## Finding a target maximum zone-centre phonon frequency without LO shift among crystals that contain scandium

We look for a maximum zone-centre phonon frequency without LO shift of 375.0 cm⁻¹, within 20.0 cm⁻¹, among 15 crystals that contain scandium. Each candidate is calculated in turn with PET-OMat-S in UPET.

Here are the volumes per atom of all candidates, taken from earlier calculations.

```
candidate,structure,volume per atom (Å³)
ScRu3C,Pm-3m,13.56
Li6LaSc,R-3m,22.92
Sc3AlGe,Pm-3m,25.39
Ba4Y2ScGaSe10,Cm,30.56
ScZrHf2,Pmm2,22.91
Sc3SnN,Pm-3m,17.79
ScAlSeS2,P2/m,22.44
Sc3AlN,Pm-3m,17.25
Sc2FeRuO6,R3,11.31
Sc2AlIn2BN6,Cm,12.38
Sc2InBN4,Cmmm,10.88
NaScI2N2,P4/mbm,29.95
Sc2GeTe4,I-4m2,29.48
Sc5GaN6,P-62m,13.26
YScGa2N4,P2/m,11.46
```

Earlier results for crystals that contain scandium show that those with a larger volume per atom mostly have a lower maximum zone-centre phonon frequency without LO shift. This guides the choice of the next candidate.

The first candidate is Ba4Y2ScGaSe10, with a maximum zone-centre phonon frequency without LO shift of 310.7 cm⁻¹. Below the target. Next is Sc2GeTe4, with a volume per atom of 29.48 Å³, which is smaller. The calculation gives 216.7 cm⁻¹. Contrary to the rule of thumb, Sc2GeTe4 lands further from the target. The volume per atom is clearly not all that counts. We continue. Since the value lies below the target, we take Sc3AlGe, whose volume per atom is smaller at 25.39 Å³. Its result is 371.4 cm⁻¹. That matches the target 375.0 cm⁻¹ within the tolerance, and the search ends after three runs.